Using MS-PBEl as run in VASP, calculations are performed for HC5SIO (P2_1/c) at several values of the pressure until its minimum direct gap lies within 0.030 eV of 0.560 eV. All structures entering these calculations had previously been relaxed with r2SCAN+D3(BJ). The calculations are possible at the settings 0, 1.5, 3, 4.5 and 6 GPa and at no others.

The initial run is made at 0 GPa and gives 1.206 eV.

The search began at one of the two extreme settings, and the value obtained there was too high. This leaves only the settings on a single side as options, and 3 GPa was run next. It gave 0.690 eV.

The last step went in the right direction but not far enough, so the next run is made further on, at 4.5 GPa. It gives 0.558 eV.

This result lies close enough to the target, so no further runs are needed.

By interpolation between the calculated results, exactly 0.560 eV would correspond to a setting of about 4.48 GPa.